## Finding the biaxial strain in the (001) plane that gives Fe (I4/mmm) a chosen mean nearest-neighbour distance

For Fe (I4/mmm), we want to find the biaxial strain in the (001) plane at which the mean nearest-neighbour distance comes to 2.3849 Å, within 0.0050 Å. We answer this with calculations using PBE in VASP. Before we look for an answer, keep in mind that calculations can only be run at a fixed set of settings, namely -3, -2, -1 and 0 %.

We begin at 0 %. This first run gives 2.4190 Å. At this point the result is too high. Here a basic fact helps us: stretching a crystal usually moves its atoms apart. Following it, we choose -1 % for the next run and obtain 2.3945 Å.

The value moved toward the target without reaching it. The next run goes further, to -2 %, and gives 2.3704 Å. The search stops here with no match. A straight line between the results for -2 % and -1 % reaches 2.3849 Å at about -1.4 %, but those two neighbouring settings are the nearest we can use, and neither result is within the tolerance. The closer one is -1 %, at 2.3945 Å.

The following table gathers the runs we have just walked through, from first to last.

```
strain (%)  mean nearest-neighbour distance (Å)
0                                        2.4190
-1                                       2.3945
-2                                       2.3704
```